The question is at which share of Y replaced by Lu the volume per atom of Y3AlN (Pm-3m) reaches 21.3 Å³, within 0.1 Å³. We answer it with MACE-MPA-0 calculations in MACE 0.3.16. Any run has to use one of 0, 33.3, 66.7, 83.3 and 100 %. Settings in between are not available.

Starting from 100 %, we obtain 20.0 Å³. The first run used a setting at the end of the range. Its result was too low. Only settings on one side remain. The next run uses 66.7 %. It gives 20.6 Å³.

A linear estimate through the last two runs points to about 28 %. We run the nearest setting, 33.3 %, and obtain 21.3 Å³. That lands within the tolerance around the target 21.3 Å³, and we stop.

The following table puts the runs described above side by side, in the sequence they were made.

| share replaced (%) | volume per atom (Å³) |
|---|---|
| 100 | 20.0 |
| 66.7 | 20.6 |
| 33.3 | 21.3 |